**Choosing the thickness of a film with (11-20) faces that gives Ge2PbC (P-6m2) a wanted work function**

The task is to find the thickness of a film with (11-20) faces that gives Ge2PbC (P-6m2) a work function of 4.073 eV. The result may differ from the target by 0.020 eV. Each run uses PBE in GPAW. Calculations are available only at 3.9, 5.9, 7.9 and 9.8 Å.

We begin with a run at 3.9 Å. This gives 4.307 eV. With the starting setting at the edge of what is available and its result above the target, the search can only proceed in one direction. It moves to 7.9 Å, where the calculation returns 3.996 eV. Between 3.9 Å and 7.9 Å the value crosses the target. The next setting, 5.9 Å, lies in that range. It yields 4.063 eV. This value is close enough to 4.073 eV. The search ends after three runs.